The task is to find, among 12 crystals of three elements, one whose mean nearest-neighbour distance is 2.33 Å to within 0.02 Å. Each candidate is calculated separately with PET-OMat-S in UPET. Below, each candidate is listed with its mean atomic mass, which is known beforehand.

```
candidate	structure	mean atomic mass (u)
AgSbS2	C2/c	73.44
CrMo2N3	P-6m2	47.65
Ge4SnTe5	I4/mmm	104.72
Ta8Ni3Pt	I4/m	151.56
WSnC2	P3m1	81.64
SrMoO3	cubic perovskite	46.31
TaNbS8	P422	53.03
TiSn3O8	C222	44.33
Ta3NbS10	P4mm	68.31
MnCoNi2	C2/m	57.81
ScTaC2	P6_3/mmc	62.48
Rb2PdC2	P-3m1	60.28
```

For crystals of three elements, earlier results show that mean atomic mass and mean nearest-neighbour distance mostly rise together: a higher mean atomic mass usually means a larger mean nearest-neighbour distance. The choice follows from this. The first candidate is ScTaC2, with a mean nearest-neighbour distance of 2.26 Å. The value falls short of the target, which points to a crystal with a higher mean atomic mass. Ta3NbS10 has 68.31 u, and its calculation gives 2.33 Å. This crystal meets the target of 2.33 Å within the tolerance, so it is the one we wanted.